The target is a volume per atom of 11.47 Å³ for Co2NiSi6 (Immm), with an accepted deviation of 0.06 Å³. The required pressure is found from a series of PET-OMAD-S calculations in UPET. Runs are restricted to the settings 0, 5, 10, 15 and 20 GPa.

A first calculation at 5 GPa yields 12.25 Å³. The next setting is 10 GPa, since the value so far is too high and pressure lowers the volume per atom. The run with 10 GPa returns 11.93 Å³.

The last two runs are joined by a straight line, which meets the target at roughly 17.2 GPa. A run at 15 GPa, the nearest available setting, yields 11.68 Å³. A linear estimate places the target at about 19.2 GPa. Since 20 GPa is the nearest setting available, the next run is made there, with a result of 11.46 Å³. This is within the tolerance around the target of 11.47 Å³, and the search is ended after four runs.

All runs described above are listed in the table below in the order in which they were carried out.

```
pressure (GPa)  volume per atom (Å³)
5                              12.25
10                             11.93
15                             11.68
20                             11.46
```